# How we set the density of In5Sb4As (R3m) by changing the strain along [0001] under uniaxial stress

What we set out to find was the strain along [0001] under uniaxial stress that brought the density of In5Sb4As (R3m) to 5.445 g/cm³ within 0.009 g/cm³, using PET-OMat-S calculations in UPET 0.3.1. Only the settings -3, -1.5, 0, +1.5 and +3 % are admissible for the calculations.

We started at 0 % and got 5.367 g/cm³. At this point the value was too low. We knew that stretching a crystal usually lowers its density, so we moved to -1.5 %, which gave 5.408 g/cm³.

A straight line through the last two runs reached the target at about -2.9 %. The nearest setting available was -3 %, and it gave 5.448 g/cm³. This was close enough to 5.445 g/cm³, so no further runs were needed.